The aim here is to find the biaxial strain in the (001) plane that gives ZnIr2B2 (I4/mmm) a volume per atom of 10.898 Å³, within 0.010 Å³. I ran the calculations with WC in Quantum ESPRESSO. The available settings are -3.6, -2.4, -1.2 and 0 %. No runs are possible between or beyond these values.

My first run was at 0 %. It gave 11.025 Å³.

The current value is too high. Stretching a crystal usually gives it more volume, so I chose -1.2 % as the next setting. It gave 10.905 Å³.

Since this lies within the tolerance, no further runs were needed. The search took two runs in total.